This section traces a search for the thickness of a film with (10-10) faces at which the band gap of CdSe (wurtzite) equals 1.46 eV, within 0.03 eV, based on MS2 calculations performed in VASP. Before these calculations, the crystal structures had been relaxed with r2SCAN. It should be kept in mind that the calculations were restricted to 3.8, 7.6, 11.4 and 15.2 Å.

Starting at 7.6 Å, the result is 1.60 eV. As the result is too high and the direction of change is not yet known, a second calculation at 3.8 Å follows, giving 1.97 eV. Since the value moved in the wrong direction, we turn to 11.4 Å, on the opposite side, which gives 1.44 eV. The value falls within the tolerance, and the search stops here, having used three runs.

For reference, all of these runs are collected in the following table in the order they were made.

| thickness (Å) | band gap (eV) |
|---|---|
| 7.6 | 1.60 |
| 3.8 | 1.97 |
| 11.4 | 1.44 |